### Locating the share of Si replaced by Al that gives HfTiSi4 (Amm2) a chosen lattice parameter b

The aim is to find the share of Si replaced by Al at which the lattice parameter b of HfTiSi4 (Amm2) reaches 3.63 Å, to within 0.01 Å. Calculations with PBE in VASP are used for this. The choice of setting is confined to 0, 5, 12.5 and 25 %.

First run: 3.69 Å at 25 %. The first run used a setting at one end of the available range, and its value was too high. Only settings on one side therefore remain, and the next is 12.5 %, which gives 3.65 Å. Drawing a straight line through the last two results gives about 6.2 %, so the next run is at 5 %, the nearest setting. It gives 3.63 Å. The result is close enough to the target, and no further runs are needed.